Finding which of the 12 crystals of two elements has an estimated Vickers hardness of 4 GPa, within 1 GPa, meant calculating the candidates one after the other, which I did with r2SCAN in GPAW.

For each candidate, the bulk modulus is known from earlier calculations. Here they are:

| candidate | structure | bulk modulus (GPa) |
|---|---|---|
| AlSb | zinc blende | 55.97 |
| Si3Ge5 | P-43m | 81.40 |
| BP | zinc blende | 169.74 |
| SiSn | P3m1 | 63.11 |
| SnC7 | P-43m | 278.60 |
| BN | zinc blende | 392.62 |
| Si5Ge | P3m1 | 92.69 |
| Si3C5 | P-43m | 251.23 |
| SiSn | wurtzite | 63.28 |
| SiSn | zinc blende | 63.58 |
| BAs | zinc blende | 143.14 |
| Ge7C | P-43m | 86.02 |

Since earlier results for crystals of two elements show that a higher bulk modulus mostly comes with a higher estimated Vickers hardness, I let this guide the choice. To begin with I took BN, which gave 61 GPa. This was too high, which called for a lower bulk modulus. I chose AlSb at 55.97 GPa, and the result was 5 GPa. That makes this crystal the one being looked for, and the search stops here.